## Finding a crystal with a wanted Young's modulus among crystals of space group Pmma

Goal of this workflow: among 8 crystals of space group Pmma, find one whose Young's modulus is within 4 GPa of 65 GPa. The candidates are calculated one at a time in VASP 6.6.1 at the PBE level.

From earlier calculations, the volume per atom of every candidate is already known:

| candidate | volume per atom (Å³) |
|---|---|
| SiGe | 21.9 |
| SiSn | 27.7 |
| CsCaIBr2 | 41.7 |
| PtW | 15.5 |
| HfTiSiGe | 16.9 |
| GeSn | 30.1 |
| TiSiO4 | 20.8 |
| CuRh | 13.3 |

Among crystals of space group Pmma, a larger volume per atom has mostly gone with a lower Young's modulus in earlier results, and the search uses this to choose candidates. To begin, we calculate PtW and obtain 382 GPa. We need to come down, so we try CsCaIBr2, whose volume per atom of 41.7 Å³ is larger. The calculation gives 24 GPa. We need to go up, so we try GeSn, whose volume per atom of 30.1 Å³ is smaller. The calculation gives 64 GPa. Since the value is within the tolerance, this is the crystal the search was meant to find.